## Screening crystals that contain lead by minimum direct gap

We search 15 crystals that contain lead for a minimum direct gap of 1.723 eV, with a tolerance of 0.080 eV. Candidates are calculated one by one using PBE in VASP.

For each candidate the formation energy is already known from previous calculations, as shown below.

```
candidate    structure  formation energy (eV/atom)
SiPb2O4         I4/mmm                      -1.637
Zn6PbS7            R3m                      -0.708
PbTe         rock salt                      -0.414
Pb3TeSe2          Immm                      -0.504
Pb6TeSe2S3      P4/mmm                      -0.508
PbSbBrO2          I4mm                      -1.213
Cs2SnPbCl6      P4/mmm                      -1.512
SnPb3Te4        P4/mmm                      -0.379
Sr3Zr2PbO9      P4/mmm                      -2.716
ZrSiPb2O6         Amm2                      -2.257
PtPb3S8           R-3m                      -0.082
CsNaPb2F6           R3                      -2.492
SnPb4Te2Se3         Cm                      -0.469
PbTiO3          I4/mcm                      -2.302
AgPbOF          P4/nmm                      -0.963
```

The search is guided by earlier results for crystals that contain lead: where the formation energy is higher, the minimum direct gap is mostly smaller.

For SnPb3Te4, the first candidate, the calculation gives 0.431 eV.

We need a higher value and therefore a lower formation energy. The next candidate, Cs2SnPbCl6 (-1.512 eV/atom), yields 1.457 eV.

A straight line through the last two results puts the target at a formation energy of about -1.806 eV/atom. Of those left, SiPb2O4 comes nearest (-1.637 eV/atom), and it gives 2.123 eV.

This search ends after three runs with no match for the target of 1.723 eV. By the search rule, the formation energy of the wanted crystal should lie between -1.637 eV/atom and -1.512 eV/atom. No candidate left on the list has a formation energy there. The best result so far was that of Cs2SnPbCl6, at 1.457 eV.